This search goes through 8 crystals of space group P3m1 that contain nitrogen looking for a Drude plasma energy of 4.63 eV (tolerance 0.08 eV). Each candidate is calculated on its own, using PBEsol in the unnamed code.

Each candidate's Fermi velocity is known from previous calculations and listed below.

| candidate | mean Fermi velocity (×10⁵ m/s) |
|---|---|
| TiNbN | 2.9 |
| ZrNbN | 3.3 |
| HfNbN | 3.6 |
| AlMoN2 | 2.4 |
| NbAlCN | 2.3 |
| HfMoN | 5.8 |
| ZrMoN | 5.7 |
| HfWN | 6.5 |

Earlier work on crystals of space group P3m1 that contain nitrogen suggests a rule of thumb: where the Fermi velocity is higher, the Drude plasma energy is mostly higher too. We follow it here. Run 1 is TiNbN, and the Drude plasma energy comes out as 2.39 eV. Too low, so we chose HfWN, with a higher Fermi velocity of 6.5 ×10⁵ m/s. It gives 5.09 eV. A straight line through the last two results puts the target at a Fermi velocity of about 5.9 ×10⁵ m/s. Of those left, HfMoN (5.8 ×10⁵ m/s) is closest, and it gives 4.58 eV. So this crystal is the one the search was after. Done after three runs.